Calculations with PBE+D3(BJ) in VASP are used to determine the biaxial strain in the (001) plane at which the volume per atom of AlB5P3N3 (Cm) equals 11.72 Å³, within 0.02 Å³. Calculations can be carried out at the following settings only: -2.4, -1.6, -0.8 and 0 %.

The first run, at 0 %, gives 11.85 Å³.

The next setting is fixed by the observation that stretching a crystal usually gives it more volume. As the present value is too high, the run is made at -0.8 %. It gives 11.71 Å³.

The target of 11.72 Å³ is thus met within the tolerance, and the search is complete after two runs.